## The band gap of crystals of space group P-6m2: a targeted search

Which of 10 crystals of space group P-6m2 has a band gap of 0.9 eV, within 0.2 eV? The candidates are calculated one by one with r2SCAN in the unnamed plane-wave code.

The mean atomic mass of each candidate is already known and is listed below.

```
candidate,mean atomic mass (u)
WC,97.93
MoP,63.46
TaN,97.48
Al2O3,20.39
WSe2,113.93
MoS2,53.36
Sc7W,62.32
BN,12.41
KCdCO3F,32.93
RbCdCO3F,39.55
```

Among crystals of space group P-6m2, a higher mean atomic mass has mostly gone with a smaller band gap in earlier results, and the search makes use of this.

The search begins with MoP, which gives 0.0 eV.

The result lies below the target. Moving to a lower mean atomic mass, the next candidate is MoS2, at 53.36 u, and it gives 1.7 eV.

A straight line through the last two results puts the target at a mean atomic mass of about 58.11 u. Of the remaining candidates, Sc7W comes nearest (62.32 u), and it gives 0.0 eV.

After three runs, no crystal satisfying the criterion has been found. The results obtained and the rule that directed the search indicate a mean atomic mass in the range from 53.36 u to 62.32 u for the wanted crystal. No candidate that has not yet been tried lies in this range. The nearest value recorded is 1.7 eV, for MoS2.